Using LDA in SIESTA, we search for the strain along [0001] under uniaxial stress that brings the band gap of B2O3 (P3_121) to 6.216 eV, accepting any result within 0.006 eV. We did not relax the structures with the same method. They had been relaxed with r2SCAN before these calculations. We can run the calculation at -3, -1.5, 0, +1.5 and +3 %, but not at settings between these values.

Our first calculation was done at 0 %. It gives 6.200 eV.

Too low, and with one run we do not know in which direction to change the setting. The second run, at +1.5 %, gives 6.168 eV.

The last step went the wrong way, so the next run is at -1.5 %, on the other side. It gives 6.228 eV.

The search ends without a match. The target, 6.216 eV, falls between the results for the neighbouring settings -1.5 % and 0 %, and both lie outside the tolerance. We report -1.5 %, with 6.228 eV, as the closest. A linear interpolation suggests the target would be reached at about -0.9 %.